Which of the crystals that contain phosphorus has the wanted band gap

We want to find, among 12 crystals that contain phosphorus, a crystal whose band gap is 1.415 eV, allowing 0.060 eV. The band gap is calculated for one candidate after another with LDA in VASP.

The following table shows the mean atomic mass, which is known for every candidate.

```json
[
  {"candidate": "Al2SbP (P-4m2)", "mean atomic mass (u)": 51.67},
  {"candidate": "AlIn2P3 (P3m1)", "mean atomic mass (u)": 58.26},
  {"candidate": "AlIn4Sb2P3 (Cm)", "mean atomic mass (u)": 82.27},
  {"candidate": "AlB3PN3 (Pmm2)", "mean atomic mass (u)": 16.55},
  {"candidate": "AlPO4 (C222_1)", "mean atomic mass (u)": 20.33},
  {"candidate": "Ga3AsP2 (Imm2)", "mean atomic mass (u)": 57.67},
  {"candidate": "NbPO4 (Cmmm)", "mean atomic mass (u)": 31.31},
  {"candidate": "HfP (NiAs type)", "mean atomic mass (u)": 104.73},
  {"candidate": "Ga3InSbP3 (R3m)", "mean atomic mass (u)": 67.33},
  {"candidate": "NbP (P6_3/mmc)", "mean atomic mass (u)": 61.94},
  {"candidate": "Al2Ga3P5 (Cm)", "mean atomic mass (u)": 41.80},
  {"candidate": "MgCdPF (P-6m2)", "mean atomic mass (u)": 46.67}
]
```

Among crystals that contain phosphorus, a higher mean atomic mass has mostly gone with a smaller band gap in earlier results. We use this to decide which candidate to try. Our first choice is AlIn4Sb2P3. The result is 0.000 eV. Too low. The next candidate, AlIn2P3, has a lower mean atomic mass of 58.26 u and gives 1.194 eV. From a linear estimate based on the last two results, the target lies at a mean atomic mass of about 53.82 u. The nearest remaining candidate, Al2SbP with 51.67 u, gives 0.526 eV. Al2SbP did not behave as the rule of thumb predicts, since its result moved away from the target. So the mean atomic mass is not everything, and we continue. We are below the target, so we move to a lower mean atomic mass and take Al2Ga3P5 (41.80 u). The result is 1.414 eV. This is the crystal we were looking for, and the search ends here.